**A wanted density for TiSiC2 (P3m1) by adjusting the biaxial strain in the (0001) plane**

The aim is the biaxial strain in the (0001) plane at which TiSiC2 (P3m1) has a density of 3.523 g/cm³, to within 0.010 g/cm³. Calculations use PBEsol in VASP 6.6.1. Runs are restricted to -1.5, 0, +1.5 and +3 %, and the search is confined to these settings.

The search begins at 0 %, with a result of 3.588 g/cm³. It is known that stretching a crystal usually lowers its density. Because the current value is too high, the next run used +3 % and obtained 3.451 g/cm³. A linear estimate puts the target at roughly +1.4 %, so the next run is at +1.5 %, the closest setting. It gives 3.517 g/cm³. Since the result is within the tolerance, the search ends.

Taken together, the runs form the sequence shown in the table below, from first to last.

| strain (%) | density (g/cm³) |
|---|---|
| 0 | 3.588 |
| 3 | 3.451 |
| 1.5 | 3.517 |